Finding the strain along [100] under uniaxial stress that gives GeO2 (rutile) a target basal-plane lattice thermal conductivity at 300 K

Aim: find the strain along [100] under uniaxial stress at which GeO2 (rutile) has a basal-plane lattice thermal conductivity at 300 K of 28.03 W/(m K), within 0.20 W/(m K), using PET-OMat-S+D3(BJ) in UPET. Runs are possible only at -1, 0, +1 and +2 %.

At 0 %, the first run gives 31.10 W/(m K). Too high. One run gives no direction, so the second is at +2 %, giving 27.99 W/(m K). This meets the target of 28.03 W/(m K) within tolerance, and no further runs are needed. By interpolation between runs, the value 28.03 W/(m K) falls at about +1.97 %.